## Pressure required for a target volume per atom in Mo (bcc)

To find the pressure giving Mo (bcc) a volume per atom of 15.432 Å³ (tolerance 0.010 Å³), a series of r2SCAN calculations was run in VASP 6.6.1. Only the settings 0, 1.5, 3 and 4.5 GPa can be run.

The search starts at 1.5 GPa, with a result of 15.593 Å³. The last value is too high. Because pressure lowers the volume per atom, the search moves to 3 GPa. The result there is 15.510 Å³. A straight line through the last two runs reaches the target at about 4.4 GPa. The nearest available setting is 4.5 GPa, which gives 15.430 Å³. The deviation from the target is within the tolerance, which ends the search.

The runs described above are listed below in the order in which they were performed.

```
pressure (GPa)  volume per atom (Å³)
1.5                           15.593
3                             15.510
4.5                           15.430
```